This section asks one question. What biaxial strain in its plane gives BiSbTe2S (single layer) a film height of 7.10 Å, within 0.01 Å? Runs with PBE in VASP settle it. We can compute results at -1, -0.5, 0, +0.5 and +1 %, and at no other setting.

The search begins at +1 %, with a result of 6.95 Å.

The search started from an extreme setting. That run gave a value that was too low. All remaining settings therefore lie on one side. The next choice was 0 %, which gave 7.03 Å.

The last two runs suggest, on a straight line, about -0.87 %. So the next run is at -1 %, the nearest setting. It gives 7.10 Å.

This is within the tolerance, and the search ends.